**The surface energy of films that contain indium: locating a match**

We look for a crystal with a surface energy of 1.42 J/m² within 0.04 J/m² among 10 films that contain indium. Each candidate gets its own PBEsol calculation in the unnamed plane-wave code.

From earlier calculations we already know the mean nearest-neighbour distance of every candidate. The table collects these values.

```
candidate          crystal structure    film  mean nearest-neighbour distance (Å)
ScGa2InN4(11-20)                P3m1   6.7 Å                                1.945
AlInP2(11-20)                   P3m1  14.0 Å                                2.395
AlGaIn2Sb4(11-20)               P3m1  11.2 Å                                2.701
In5AsP3N(010)                   Imm2   4.1 Å                                2.380
AlIn4As3P2(100)                I-4m2   6.3 Å                                2.532
InPb4Te5(100)                 I4/mmm   6.8 Å                                3.015
In2BAs3(100)                    Imm2   9.8 Å                                2.252
In5Sb2AsP2(11-20)                R3m   6.5 Å                                2.622
Al2GaInN4(100)                   I-4   9.1 Å                                1.870
GaInS2(100)                   Pmn2_1   7.5 Å                                2.334
```

We let earlier results guide the choice: for films that contain indium, the surface energy is mostly lower where the mean nearest-neighbour distance is larger. First we compute InPb4Te5(100) and find a surface energy of 0.45 J/m². The value lies below the target, so the next candidate has a smaller mean nearest-neighbour distance: In5Sb2AsP2(11-20) at 2.622 Å, giving 0.51 J/m². We need a smaller mean nearest-neighbour distance and take In2BAs3(100), with 2.252 Å. It returns 0.41 J/m². With In2BAs3(100), the value moves the wrong way, which shows that the mean nearest-neighbour distance is not the only factor. We keep searching. We need a smaller mean nearest-neighbour distance and take Al2GaInN4(100), with 1.870 Å. It returns 2.62 J/m². Fitting a straight line to the last two results places the target at a mean nearest-neighbour distance of about 2.077 Å. ScGa2InN4(11-20), at 1.945 Å, is the closest of those left, and its result is 1.41 J/m². The result satisfies the target 1.42 J/m², so the search ends here. It takes five runs.